Which of 11 crystals of three elements has a bulk modulus of 171.02 GPa, within 6.00 GPa? To answer this, the bulk modulus is calculated for one candidate at a time with AM05 in Quantum ESPRESSO 7.5. Known from earlier calculations, the volume per atom of the candidates is as follows.

```json
[
  {"candidate": "Li2AlPt (F-43m)", "volume per atom (Å³)": 13.45},
  {"candidate": "CsGeI3 (cubic perovskite)", "volume per atom (Å³)": 41.04},
  {"candidate": "ZrCoAs (half-Heusler)", "volume per atom (Å³)": 15.94},
  {"candidate": "TiCO4 (F-43m)", "volume per atom (Å³)": 16.37},
  {"candidate": "VFeP (half-Heusler)", "volume per atom (Å³)": 12.20},
  {"candidate": "BaGeO3 (Amm2)", "volume per atom (Å³)": 14.21},
  {"candidate": "MgCdSe2 (P-4m2)", "volume per atom (Å³)": 27.47},
  {"candidate": "MgCdTe2 (P-4m2)", "volume per atom (Å³)": 34.33},
  {"candidate": "GaInAs2 (P-4m2)", "volume per atom (Å³)": 25.51},
  {"candidate": "CsGeCl3 (cubic perovskite)", "volume per atom (Å³)": 29.14},
  {"candidate": "VFeBi (half-Heusler)", "volume per atom (Å³)": 16.66}
]
```

Among crystals of three elements, a larger volume per atom has mostly gone with a lower bulk modulus in earlier results. The choice of candidate follows this.

For the first candidate, GaInAs2, the bulk modulus comes out as 60.43 GPa. Because the last result is too low, VFeP is chosen next for its smaller volume per atom, 12.20 Å³. It yields 237.43 GPa. According to a linear estimate from the last two results, the target corresponds to a volume per atom of about 17.19 Å³. The nearest remaining candidate is VFeBi, at 16.66 Å³, which yields 157.25 GPa. Joining the last two results by a straight line gives a volume per atom of roughly 15.89 Å³ for the target. With a volume per atom of 15.94 Å³, ZrCoAs is the closest of those left, and its result is 168.76 GPa. That crystal meets the target of 171.02 GPa, and the search stops here.